## Target band gap of In6TeSe2S3 (Cm): search over strain along [100] under uniaxial stress

At which strain along [100] under uniaxial stress does the band gap of In6TeSe2S3 (Cm) reach 0.892 eV, within 0.010 eV? This is determined by calculations with r2SCAN+D3(BJ) in the unnamed plane-wave code. The geometries were taken from an earlier relaxation with PBE+D3(BJ). No settings other than -3.6, -2.4, -1.2 and 0 % were considered in the calculations.

The first run, at 0 %, gives 0.783 eV. The extreme setting used first gave too low a value. Consequently, only the settings on one side were left to be tried, and the run with -2.4 % followed, yielding 0.928 eV. The target lies between the results at -2.4 % and 0 %, so -1.2 %, which lies between them, is taken next. It gives 0.861 eV. The closest result, 0.861 eV, was obtained with -1.2 %, but it lies outside the tolerance, as does the result for the other neighbouring setting. Of the two settings, -2.4 % and -1.2 %, neither reaches 0.892 eV, which lies between their results. Linear interpolation gives about -1.8 %.